For Ga4Se3S (Cm), the share of Se replaced by Te is varied until the lattice parameter b is within 0.010 Å of 3.808 Å. All runs use r2SCAN+D3(BJ) in the unnamed code. The permitted settings are 0, 33.3, 66.7 and 100 %. No other values can be requested.

Run 1: 66.7 %, result 3.889 Å.

Above target, direction unknown. Next run at 33.3 %: 3.803 Å.

That lies within the tolerance, so no further runs are made.